I have 11 crystals of four elements to choose from, and I want one with a shear modulus of 54 GPa within 2 GPa. I compute the shear modulus for one candidate at a time, with PET-OMat-S in UPET 0.3.1.

I start from earlier calculations, which give the mean nearest-neighbour distance for every candidate:

```
candidate	structure	mean nearest-neighbour distance (Å)
ZnCd2Te2Se	Imm2	2.701
Fe3Co4Ni2Ge3	P-3m1	2.467
MnCd4Te4Se	R3m	2.774
CdPb3Se2S2	R3m	2.952
SrEuSi2Ge2	Imm2	2.656
HfTaNb2N4	Pmm2	2.218
LaCoNiGe2	P4/nmm	2.549
TaVTeSe7	P1	2.628
HfTi2V2Si3	Pmmm	2.593
MgAl4As4Se	R3m	2.485
Mg3Zn5Cd2Te10	Pm	2.726
```

For crystals of four elements, the shear modulus is mostly lower where the mean nearest-neighbour distance is larger, according to earlier results. This guided my choice.

1. Starting with CdPb3Se2S2, I get 18 GPa for the shear modulus.
2. Since the result is too low, I moved to MnCd4Te4Se, whose mean nearest-neighbour distance is smaller at 2.774 Å. The result is 13 GPa.
3. The result for MnCd4Te4Se moved away from the target, against the rule of thumb, so the mean nearest-neighbour distance is not all that counts. I continue the search. Since the result is too low, I moved to HfTi2V2Si3, whose mean nearest-neighbour distance is smaller at 2.593 Å. The result is 54 GPa.

This is the crystal I was looking for, so the search ends after three runs.